The task was to determine the strain along [100] under uniaxial stress that brings the uniaxial stress of FeCoB2 (I-4m2) to −2.177 GPa within 0.300 GPa. I used PBEsol in VASP for this. The calculations can only be carried out at -1, -0.5, +0.5 and +1 %, so the answer is limited to these settings.

At +0.5 %, the first calculation gave 1.575 GPa.

With the result too high, I relied on the fact that more stretching needs more tensile stress. That points towards −1 %, which gave −3.126 GPa.

The last two runs, joined by a straight line, suggest about −0.70 %. At −0.5 %, the nearest setting available, the result was −1.567 GPa.

Neither −1 % nor −0.5 % gives a result within the tolerance, although these two settings are neighbours and their results lie on either side of −2.177 GPa. Of the two, −0.5 % comes closest with −1.567 GPa. Interpolating linearly between them would put −2.177 GPa at about −0.70 %.